At what pressure does the density of BaSrTiSnO6 (Pmmm) reach 6.373 g/cm³, within 0.010 g/cm³? We answer this with calculations using rigid-ion Morse in LAMMPS 22 Jul 2025. Only the following settings are available for runs: 0, 2.5, 5 and 7.5 GPa.

The first run, at 0 GPa, gives 6.187 g/cm³.

Our current result is too low. We know that pressure raises the density, and this tells us to move to 5 GPa. There the value is 6.371 g/cm³.

We can stop here: at 5 GPa the value is 6.371 g/cm³, close enough to the target of 6.373 g/cm³.